Tuning the mean nearest-neighbour distance of TaNb3As2P2 (Pmm2) by biaxial strain in the (001) plane

The mean nearest-neighbour distance of TaNb3As2P2 (Pmm2) is to reach 2.531 Å, within 0.002 Å, by choice of the biaxial strain in the (001) plane. Runs use PET-MAD-S 1.6 in UPET. Runs are possible only at the following settings: -3.6, -2.4, -1.2 and 0 %.

First run at −1.2 %: 2.555 Å. The value so far is too high. Since stretching a crystal usually moves its atoms apart, the next run uses −2.4 %, which gives 2.543 Å. By a straight line through the last two runs, the target lies near −3.6 %. At −3.6 %, the nearest available setting, the result is 2.530 Å. This meets the target within the tolerance. The search ends after three runs.